**Screening crystals of the CsCl type that contain nickel by density of states near the Fermi level**

The search covers 8 crystals of the CsCl type that contain nickel. Target: a density of states near the Fermi level of 0.596 states/eV per atom, within 0.040 states/eV per atom. Each candidate is calculated in turn, with optB88-vdW in SIESTA 5.4.2. The table lists the mean nearest-neighbour distance for each candidate. The values come from earlier calculations.

| candidate | mean nearest-neighbour distance (Å) |
|---|---|
| AlNi | 2.515 |
| MnNi | 2.522 |
| NiSn | 2.769 |
| ZnNi | 2.491 |
| TiNi | 2.599 |
| NiGe | 2.587 |
| NiMo | 2.592 |
| BeNi | 2.246 |

Earlier results for crystals of the CsCl type that contain nickel show a trend. Those with a larger mean nearest-neighbour distance mostly have a higher density of states near the Fermi level. This guides the choice.

The first candidate is NiMo. Its density of states near the Fermi level comes out at 1.581 states/eV per atom.

The result is too high. Next is BeNi, with a smaller mean nearest-neighbour distance (2.246 Å). It gives 0.483 states/eV per atom.

That is too low. The next candidate has a larger mean nearest-neighbour distance: ZnNi, at 2.491 Å. It gives 0.580 states/eV per atom.

This is the crystal sought. The search ends.